We wish to know the thickness of a film with (0001) faces at which the electron affinity of In2O3 (R-3c) comes to 4.45 eV, give or take 0.05 eV. Calculations with PBEsol, carried out in CP2K 2026.2, will settle the question. It should be borne in mind that the computations are limited to 4.8, 9.7, 14.5 and 19.3 Å.

At 19.3 Å the calculation gives 5.36 eV. The opening run, at an extreme setting, gave too high a value. That leaves settings on a single side. Next is 9.7 Å, with a result of 5.20 eV. The last step went the right way but not far enough, so we go further, to 4.8 Å. This gives 4.46 eV. This is within the tolerance, so the search stops here.